# Screening films that contain rhodium for a given density of states near the Fermi level

Which of 13 films that contain rhodium has a density of states near the Fermi level of 1.428 states/eV per atom, within 0.060 states/eV per atom? The density of states near the Fermi level is calculated for one candidate at a time with PBE in VASP 6.6.1. The table lists the mean nearest-neighbour distance of every candidate, taken from earlier calculations.

| candidate | crystal structure | film | mean nearest-neighbour distance (Å) |
|---|---|---|---|
| AuPtRh(0001) | – | 14 Å, Au at the surface | 2.7456 |
| Al4CoRh(11-20) | R-3m | 8.1 Å | 2.4136 |
| Pt3Rh2(001) | – | 10 Å, Rh at the surface | 2.7120 |
| CoRh(110) | P4/mmm | 5.6 Å | 2.4729 |
| Pt2Rh3Re5(110) | – | 10 Å, Pt at the surface | 2.6260 |
| Fe2CoRh(001) | Cmcm | 6.2 Å | 2.4671 |
| Rh3Mo(0001) | P6_3/mmc | 8.7 Å | 2.6039 |
| CoRh3Si4(010) | – | 9 Å, Co at the surface | 2.3298 |
| TiAlRh2(110) | – | 8 Å, Ti at the surface | 2.5752 |
| Rh2Ru3(111) | – | 11 Å, Rh at the surface | 2.6564 |
| Al3NiRhIr(110) | P4mm | 8.4 Å | 2.5189 |
| Pt2Rh(0001) | CdI2 type | 13.6 Å | 2.7402 |
| Nb2Rh3Ir3(111) | – | 9 Å, Rh at the surface | 2.6384 |

Within films that contain rhodium, earlier results link a larger mean nearest-neighbour distance to a higher density of states near the Fermi level in most cases. This points the search to the next candidate. The calculation for CoRh(110), the first candidate, gives 1.756 states/eV per atom. Since the value exceeds the target, Al4CoRh(11-20) follows, with a smaller mean nearest-neighbour distance of 2.4136 Å. It yields 0.466 states/eV per atom. Based on a straight line through the last two values, the target lies at a mean nearest-neighbour distance of approximately 2.4578 Å. The closest candidate not yet calculated is Fe2CoRh(001), at 2.4671 Å, and its result is 0.730 states/eV per atom. No crystal meeting the condition was found in three runs. Taken together with the guiding rule, the results narrow the wanted mean nearest-neighbour distance to the interval between 2.4671 Å and 2.4729 Å. The untried candidates all lie outside it, so the search ends. The closest value obtained was 1.756 states/eV per atom, for CoRh(110).